The strain normal to the plane of BaSrHf2O6 (P4/mmm) depends on the biaxial strain in the (110) plane, and RPBE runs in SIESTA are used to find where it reaches -1.00 %, within 0.10 %. Calculations can be performed at -1.6, -0.8, +0.8 and +1.6 % only.

The search starts at -0.8 %, where the result is 0.44 %. The current value is too high. Since a crystal that is stretched in a plane usually gets thinner across it, the next run uses +1.6 %, which gives -1.05 %. This is within the tolerance of the target, and the search ends after two runs.